We set out to find which biaxial strain in the (0001) plane gives Ti2TaCo8W (R3m) a density of 10.03 g/cm³, within 0.02 g/cm³, by calculating with EAM in LAMMPS 22 Jul 2025. Any answer has to come from a short list, since runs are available at -1, 0, +1 and +2 % and nowhere in between.

We begin at +2 %, which yields 9.70 g/cm³.

Because stretching a crystal usually lowers its density, a value that is too low points towards 0 %. Running that setting yields 9.93 g/cm³.

A linear estimate from the last two runs points to roughly -0.9 %, so the next run is at -1 %, the nearest available, giving 10.04 g/cm³.

This falls within the tolerance of the target, and the search ends after three runs.